The target is a volume per atom of 12.1 Å³ for ZrN (NiAs type), with a tolerance of 0.1 Å³. We vary the biaxial strain in the (0001) plane and compute each setting with r2SCAN in VASP 6.6.1. Runs are possible only at -3, -1.5, 0, +1.5 and +3 %, and the search therefore stays within this set.

We begin with a run at +3 %. It gives 12.7 Å³. The current value is too high. Since stretching a crystal usually gives it more volume, the search moves to +1.5 %, which gives 12.4 Å³. A straight line through the two latest runs points to about 0.0 %. The closest available setting, 0 %, returns 12.1 Å³. This lies within the tolerance, and the search ends after three runs.